# Matching a wanted volume per atom with one of the crystals that contain magnesium

The task: among 12 crystals that contain magnesium, find one with a volume per atom of 22.36 Å³, within 1.00 Å³. Each candidate takes an HSE06 calculation in the unnamed code, run one after another.

For guidance we use the mean atomic mass, which is known for all candidates:

| candidate | structure | mean atomic mass (u) |
|---|---|---|
| MgO | zinc blende | 20 |
| MgSe | CsCl type | 52 |
| Mg3Sb2 | P-3m1 | 63 |
| MgH2 | fluorite | 9 |
| MgHgSe2 | P-4m2 | 96 |
| MgTe | zinc blende | 76 |
| MgO | WC type | 20 |
| MgS | zinc blende | 28 |
| Mg2Si | antifluorite | 26 |
| MgB | CsCl type | 18 |
| MgO | rock salt | 20 |
| MgTe | wurtzite | 76 |

Earlier results for crystals that contain magnesium show that those with a higher mean atomic mass mostly have a larger volume per atom. We use this to guide the choice. Starting with Mg2Si, we get a volume per atom of 21.22 Å³. That is too low, so the next crystal should have a higher mean atomic mass: MgS, with 28 u. It gives 22.74 Å³. This crystal meets the target within the tolerance, and the search ends after two runs.